## Which share of Al replaced by Ga gives Al2O3 (C2/m) the lattice parameter b we want

What share of Al replaced by Ga puts the lattice parameter b of Al2O3 (C2/m) at 2.9189 Å? Within 0.0070 Å is good enough. We try settings one by one with MACE-MPA-0+D3(BJ) in MACE 0.3.16. We can't pick any setting we like. We can run at 0, 25, 50, 75 and 100 %, and only there.

The first run is at 25 %, and it gives 2.9465 Å.

We're above the target. Which way to move? One run can't say. So we try 0 %, and get 2.9204 Å. That is inside the tolerance. We end the search after two runs.